It is to be found which of 8 crystals of space group I-42d that contain arsenic reaches a formation energy of 0.05 eV/atom to within 0.01 eV/atom. For this, AM05 calculations in VASP are run on one candidate at a time.

Each candidate is listed below with its mean atomic mass, which was known beforehand.

```
candidate  mean atomic mass (u)
CdGeAs2                   83.72
CdSiAs2                   72.58
MgSiAs2                   50.56
CdPbAs2                  117.36
CdSnAs2                   95.24
SiSnAs2                   74.16
SiPbAs2                   96.28
CaSiAs2                   54.50
```

Among crystals of space group I-42d that contain arsenic, a higher mean atomic mass has mostly been found together with a higher formation energy in earlier results. The choice of the next candidate is guided by this. A first calculation was made for CdSnAs2, giving -0.11 eV/atom. The value is too low. The search moves to a higher mean atomic mass. For CdPbAs2, with 117.36 u, the result is 0.05 eV/atom. The result matches the target, 0.05 eV/atom, and this crystal is accepted. The search is completed after two runs.